Progress on adjusting thickness of a film with (001) faces to bring the density of states near the Fermi level of W (bcc) to a target value

The question for W (bcc) is at which thickness of a film with (001) faces its density of states near the Fermi level reaches 1.766 states/eV per atom, within 0.040 states/eV per atom. We answer it with PBEsol calculations in VASP 6.6.1. We can run the calculation at 4.7, 6.3, 7.9 and 9.5 Å, but not at settings between these values.

The first run, at 6.3 Å, gives 1.199 states/eV per atom. The result falls short of the target, but one run alone cannot show which way to move. We therefore ran 4.7 Å, which gives 1.779 states/eV per atom. That result falls inside the tolerance, and the search ends after two runs.